**Matching a given band gap among crystals of four elements**

This section searches 12 crystals of four elements for one whose band gap is 0.460 eV, within 0.100 eV. Each candidate is calculated separately with HSE06@PBE in GPAW 26.7.0. These calculations used structures relaxed in advance with PBEsol.

The following table gives the known mean atomic mass of every candidate.

| candidate | structure | mean atomic mass (u) |
|---|---|---|
| NaLiAl2S4 | C222_1 | 26.5 |
| NaLi3H8N4 | C2 | 6.7 |
| Ba2LaAg5O6 | C2/m | 74.9 |
| Cs3BiSbBr9 | P3m1 | 103.5 |
| SrLa2P2Cl2 | Cc | 71.2 |
| Pt2GeCO2 | Pc | 84.5 |
| Cs3TaNb2O9 | P4mm | 60.6 |
| Na3Lu2YS6 | C2/m | 58.3 |
| Bi3SbTe5Se | Cm | 146.6 |
| WSn3Pb3O12 | R3 | 71.2 |
| Rb2TaNbO6 | P4/mmm | 54.1 |
| Al2Ga4SbAs5 | Cm | 69.1 |

The choice was guided by a trend found in earlier results for crystals of four elements: where the mean atomic mass is higher, the band gap is mostly smaller.

Starting with Cs3TaNb2O9, the calculated value is 3.552 eV.

The value exceeds the target. The next candidate therefore has a higher mean atomic mass: Bi3SbTe5Se, at 146.6 u, which gives 0.433 eV.

With a value of 0.433 eV, Bi3SbTe5Se meets the target of 0.460 eV. The search required two runs.